Out of 8 crystals that contain aluminium, which has a volume per atom of 11.5 Å³, within 0.4 Å³? I computed candidates one after another with SCAN in VASP. Known mean atomic mass of each candidate:

| candidate | structure | mean atomic mass (u) |
|---|---|---|
| Al2O3 | P-3m1 | 20.4 |
| AlO | CsCl type | 21.5 |
| AlRu | P4/mmm | 64.0 |
| AlN | P6_3/mmc | 20.5 |
| AlP | zinc blende | 29.0 |
| AlN | wurtzite | 20.5 |
| Al2Pt | antifluorite | 83.0 |
| AlCl | rock salt | 31.2 |

The choice uses a trend from earlier results for crystals that contain aluminium: where the mean atomic mass is higher, the volume per atom is mostly larger too. AlP goes first and gives a volume per atom of 20.4 Å³. Since the value is too high, the next candidate is Al2O3, whose mean atomic mass is lower (20.4 u). Result: 11.5 Å³. So this one matches 11.5 Å³, and the search ends here.